The task is to determine the strain along [001] under uniaxial stress that brings the band gap of AlGa2P3 (Cc) to 1.501 eV within 0.005 eV. All runs use PBE+D3 in SIESTA 5.4.2. The crystal structures were relaxed beforehand with a different method, PBEsol. Only the settings 0, +0.75, +1.5 and +2.25 % can be run.

The first run, at 0 %, gives 1.608 eV.

The first run used an end setting of the range and the result was too high. Only settings on one side remain. The next run uses +0.75 %, which gives 1.586 eV.

The step was too small. Going further, to +1.5 %, gives 1.546 eV.

From a straight line through the two latest results, the target falls at roughly +2.34 %. The closest available setting is +2.25 %. It yields 1.499 eV.

The target of 1.501 eV is met within tolerance, and the search stops here.